The search asks which of 13 crystals that contain silicon has a mean nearest-neighbour distance of 2.229 Å, within 0.020 Å. The mean nearest-neighbour distance is calculated with rev-vdW-DF2 in VASP 6.6.1, one candidate at a time. The table below gives the mean atomic mass of each candidate, which was already known before the search began.

```
candidate,structure,mean atomic mass (u)
TiSi3C4,P3m1,22.52
Si3GeSnC3,P3m1,38.95
SiSeCl2,C2/m,44.49
Hf2Si4Ge3C3,P3m1,60.27
NbSiSnC,R3m,62.93
CdSiPCl,P3m1,51.73
Si4SnPbC4,R3m,48.63
SiGePbC,P3m1,79.98
SiH5CBrN2Cl2,Pmm2,18.66
HfSiC2,P-6m2,57.65
Si6GeSnO16,C2/m,25.66
TaSi6Ge2C5,R3m,39.63
SiC,rock salt,20.05
```

In earlier results for crystals that contain silicon, a larger mean nearest-neighbour distance mostly appears together with a higher mean atomic mass, and the search used this relation to decide which candidates to calculate. The first candidate is Si6GeSnO16, which gives 1.801 Å. To bring the value up, the search turns to Hf2Si4Ge3C3, which has a higher mean atomic mass of 60.27 u. Its result is 2.122 Å. Since the value lies below the target, the search moves to a higher mean atomic mass and takes NbSiSnC (62.93 u), which yields 2.166 Å. Being below the target, this calls for a higher mean atomic mass. The next candidate is therefore SiGePbC, whose mean atomic mass of 79.98 u leads to 2.232 Å. That result matches the target of 2.229 Å, so this crystal is the one that was sought.